To find which of 11 films that contain aluminium reaches an electron affinity of 3.867 eV within 0.060 eV, candidates are calculated in turn with HSE06@PBE in GPAW 26.7.0. The calculations start from structures that had previously been relaxed with r2SCAN. Earlier calculations provide the band gap for every candidate. These values are collected in the following table.

<table>
<tr><th>candidate</th><th>crystal structure</th><th>film</th><th>band gap (eV)</th></tr>
<tr><td>InAlN2(010)</td><td>Cm</td><td>8.3 Å</td><td>2.12</td></tr>
<tr><td>Al2O3(100)</td><td>C2/m</td><td>5.7 Å</td><td>6.17</td></tr>
<tr><td>Al2GaB3N6(10-10)</td><td>P31m</td><td>4.3 Å</td><td>3.22</td></tr>
<tr><td>AlIn2P3(010)</td><td>Cc</td><td>10.5 Å</td><td>2.18</td></tr>
<tr><td>InAlSb2(11-20)</td><td>P3m1</td><td>6.7 Å</td><td>1.08</td></tr>
<tr><td>AlP(11-20)</td><td>wurtzite</td><td>9.7 Å</td><td>2.68</td></tr>
<tr><td>AlIn2Sb3(010)</td><td>Imm2</td><td>6.8 Å</td><td>0.74</td></tr>
<tr><td>Al2In3As3P2(010)</td><td>Cm</td><td>4.1 Å</td><td>2.48</td></tr>
<tr><td>GaAlAs2(11-20)</td><td>P3m1</td><td>12.0 Å</td><td>1.83</td></tr>
<tr><td>Al2Ga2AsP3(010)</td><td>Cm</td><td>3.9 Å</td><td>2.76</td></tr>
<tr><td>AlSb(11-20)</td><td>wurtzite</td><td>13.0 Å</td><td>1.60</td></tr>
</table>

Among films that contain aluminium, a larger band gap has mostly gone together with a smaller electron affinity in earlier results, and the search uses this as a guide.

For Al2In3As3P2(010), the first candidate, the result is 3.378 eV. As the result falls short of the target, we turn to a crystal with a smaller band gap, namely AlSb(11-20) (1.60 eV), which yields 3.602 eV. To raise the value toward the target, we move to a smaller band gap with InAlSb2(11-20), whose band gap is 1.08 eV. Its result is 4.203 eV. After three runs, the search ends without a match. The results so far, taken together with the rule that guided the search, indicate that the wanted crystal should have a band gap between 1.08 eV and 1.60 eV. None of the untried candidates falls in that range, however. The closest result was that of AlSb(11-20), at 3.602 eV.